Exercise: search 13 crystals of three elements for a formation energy of −2.062 eV/atom. The tolerance is 0.100 eV/atom. We calculate one candidate at a time with BLYP in SIESTA.

Earlier calculations provide one number per candidate, the mean nearest-neighbour distance. The table shows them.

| candidate | mean nearest-neighbour distance (Å) |
|---|---|
| MgSiN2 (R3m) | 1.8161 |
| MgTi2O5 (Pmmn) | 1.8830 |
| HfTiO4 (P-4m2) | 1.9951 |
| MgTi2O5 (Cmc2_1) | 1.9437 |
| Al3NiCu (P3m1) | 2.4669 |
| LiNiP (P4/nmm) | 2.3945 |
| La2ZnRh (P4/mmm) | 3.2129 |
| Ti3Ta2Ru5 (P2/m) | 2.7224 |
| LiFeP (P4/nmm) | 2.3779 |
| YSc2N3 (P4/mmm) | 2.2910 |
| LuTaO4 (P2/c) | 1.9966 |
| ZrMn4Al8 (I4/mmm) | 2.5875 |
| V2CdO6 (C2/m) | 1.7995 |

Among crystals of three elements, a larger mean nearest-neighbour distance mostly goes with a higher formation energy. This is known from earlier results. It helps us choose the next candidate.

The search begins with LiNiP, which gives −0.621 eV/atom. Too high. Next comes MgTi2O5 (Cmc2_1), with a smaller mean nearest-neighbour distance of 1.9437 Å. It yields −3.229 eV/atom. A straight line through the last two results puts the target at a mean nearest-neighbour distance of about 2.1454 Å. Of the remaining crystals, YSc2N3 comes nearest, with 2.2910 Å. It gives −2.076 eV/atom. The value matches the target within the tolerance. This crystal is the one sought, found after three runs.